## Screening crystals with the Heusler structure that contain silicon for a given mean nearest-neighbour distance

Question: which of 12 crystals with the Heusler structure that contain silicon reaches a mean nearest-neighbour distance of 2.4319 Å, within 0.0070 Å? Candidates are taken one by one and calculated with SevenNet-0 in SevenNet 0.13.0. For every candidate the mean atomic mass is known in advance. It is given in the table below.

| candidate | mean atomic mass (u) |
|---|---|
| Co2ReSi | 83.0 |
| Ru2SiGe | 75.7 |
| LiIr2Si | 104.9 |
| Ni2AuSi | 85.6 |
| MgCo2Si | 42.6 |
| LiNi2Si | 38.1 |
| AlFe2Si | 41.7 |
| MnCo2Si | 50.2 |
| Mo2SiGe | 73.2 |
| BePt2Si | 106.8 |
| Fe2ReSi | 81.5 |
| VCo2Si | 49.2 |

To choose among the candidates, we use what earlier results show for crystals with the Heusler structure that contain silicon: a higher mean atomic mass mostly comes with a larger mean nearest-neighbour distance.

1. For Co2ReSi, the first candidate, the result is 2.4796 Å.
2. Above the target. Next is Mo2SiGe, with a mean atomic mass of 73.2 u, which is lower. The calculation gives 2.6809 Å.
3. Mo2SiGe does not follow the rule of thumb: its result is further from the target. Other factors besides mean atomic mass play a part, so we go on. Since the value lies above the target, we take LiNi2Si, whose mean atomic mass is lower at 38.1 u. Its result is 2.3970 Å.
4. The linear estimate from the last two results is a mean atomic mass of about 42.4 u. The closest remaining candidate is MgCo2Si (42.6 u). It gives 2.4734 Å.
5. From the last two results, a straight line meets the target at a mean atomic mass of roughly 40.2 u. Among those left, AlFe2Si is nearest with 41.7 u, and its result is 2.4277 Å.

This crystal is the one that was looked for, so the search stops here.